Calculations with PBE in VASP are used to find out at which biaxial strain in the (001) plane the density of Al7As4P3 (C2) equals 3.17 g/cm³, to within 0.01 g/cm³. The set of settings for which runs can be carried out is fixed to -2, -1, 0, +1 and +2 %.

At +2 %, the first calculation gives 3.01 g/cm³. A result that is too low can be corrected with a known relation, namely that stretching a crystal usually lowers its density. Following it, the search continues at +1 %, which gives 3.05 g/cm³. A straight line through the last two runs reaches the target at about −2.0 %. The nearest available setting is −2 %, which gives 3.17 g/cm³. With this result inside the tolerance, the workflow stops, having used three runs in total.

The runs discussed so far appear below, listed in the order in which they were made.

```
strain (%)  density (g/cm³)
2                      3.01
1                      3.05
−2                     3.17
```